## Finding the biaxial strain in the (010) plane that sets the mean nearest-neighbour distance of CoNiSi2 (Pmc2_1)

This search looks for the biaxial strain in the (010) plane at which the mean nearest-neighbour distance of CoNiSi2 (Pmc2_1) comes to 2.269 Å, within 0.002 Å. Each run uses PET-OMAD-S in UPET 0.3.1. Only the values -1.5, 0, +1.5 and +3 % can be sampled in the calculations.

The search begins at +3 %, which gives 2.280 Å. The value so far is too high. We know that stretching a crystal usually moves its atoms apart. The next run therefore used 0 %. It gave 2.255 Å.

From a straight line through the last two points, the target lies at about +1.7 %. The run at +1.5 % gives 2.268 Å. This result lies close enough to the target of 2.269 Å. The search stops after three runs.